The aim here is to find the biaxial strain in the (001) plane that gives Mn2FeCo (Pmmm) a volume per atom of 10.58 Å³ within 0.01 Å³. All calculations were done with LDA in the unnamed code. Only 0, +0.5, +1 and +1.5 % can be used as settings.

At 0 %, the first calculation yields 10.39 Å³. The value so far is too low. Since stretching a crystal usually gives it more volume, I moved to +0.5 %, which gave 10.46 Å³. A linear estimate from the last two points gives about +1.36 %, so I chose the nearest available setting, +1.5 %. This yields 10.58 Å³. This is within the tolerance of the target, so I stopped the search here.